Of 12 crystals that contain tantalum, one was sought with a transverse speed of sound of 3.6 km/s, within 0.1 km/s. The transverse speed of sound was calculated candidate by candidate, using PET-OMAD-S in UPET 0.3.1. Earlier calculations had given the volume per atom for every candidate. These values are listed below.

| candidate | structure | volume per atom (Å³) |
|---|---|---|
| Ta2AsP | Pc | 16.3 |
| Hf4TaC5 | R-3m | 11.9 |
| HfTaAlC | P-3m1 | 15.2 |
| TaAl2 | P6/mmm | 15.9 |
| TaNbRu6 | P4/mmm | 14.3 |
| Ta3C2 | R3m | 12.6 |
| TaVB4 | Immm | 8.4 |
| Ta6AlSnC4 | P-6m2 | 13.5 |
| TaGa3 | I4/mmm | 15.4 |
| TaP | WC type | 15.5 |
| TaGe | rock salt | 17.5 |
| Ta3Nb3GaPt | R-3 | 16.8 |

Earlier results for crystals that contain tantalum showed that those with a larger volume per atom mostly had a lower transverse speed of sound. This guided the choice of candidates. First candidate: TaP. Its transverse speed of sound came out as 3.1 km/s. Since the value was too low, the next candidate needed a smaller volume per atom. Ta6AlSnC4, at 13.5 Å³, was run and gave 2.6 km/s. Ta6AlSnC4 went the wrong way, against the rule of thumb. The volume per atom evidently did not decide the result alone. Continued. Since the value was too low, the next candidate needed a smaller volume per atom. Hf4TaC5, at 11.9 Å³, was run and gave 3.6 km/s. Its result lay within the tolerance, so this was the crystal looked for. The search ended after three runs.